The question here is at which biaxial strain in the (0001) plane the mean nearest-neighbour distance of GaS (P-6m2) reaches 2.3643 Å, within 0.0030 Å. Calculations with CHGNet 0.3.0+D3(BJ) in the chgnet package are used to answer it. Only the settings -1.5, 0, +1.5 and +3 % were available for the runs.

A first run is made at 0 % and gives 2.3433 Å. It is known that stretching a crystal usually moves its atoms apart. With the present value too low, the next run therefore uses +3 %, which yields 2.3733 Å. Drawing a straight line through the last two results puts the target at about +2.1 %, so the next run is at +1.5 %, the nearest setting available. It gives 2.3569 Å. The search ends without a match. Between +1.5 % and +3 %, which are neighbours among the available settings, the result passes the target of 2.3643 Å, yet both values stay outside the tolerance. Of the two, +1.5 % comes closest, at 2.3569 Å, and linear interpolation places the target near +2.2 %.